**Volume per atom of SiC2N4 (Pn-3m) as a function of pressure**

The task is to determine the pressure at which the volume per atom of SiC2N4 (Pn-3m) reaches 20.437 Å³, within 0.040 Å³. This is addressed by calculations with PET-OMAD-S in UPET. Only the following settings can be evaluated: 0, 1, 2, 3 and 4 GPa.

A first calculation at 2 GPa yields 20.784 Å³. With the result too high, the next setting is chosen on the side indicated by physics: pressure lowers the volume per atom. The run at 4 GPa returns 20.451 Å³. The result is close enough to the target, and the search stops after two runs.